Calculations with BLYP in SIESTA are used to find out at which thickness of a film with (110) faces the work function of BaGe2 (I4_1/amd) equals 2.44 eV, within 0.02 eV. The crystal structures used here had been relaxed beforehand with PBEsol. Only the following settings are available for runs: 5, 6.7, 8.3 and 10 Å.

The run at 10 Å comes first and gives 2.51 eV. The result at the extreme setting exceeds the target, which leaves settings on a single side. Of these, 8.3 Å is the next to run, and it returns 2.49 eV. We moved in the right direction, but not far enough. The next run, at 6.7 Å, gives 2.44 eV. Since this is within the tolerance, the search is finished after three runs.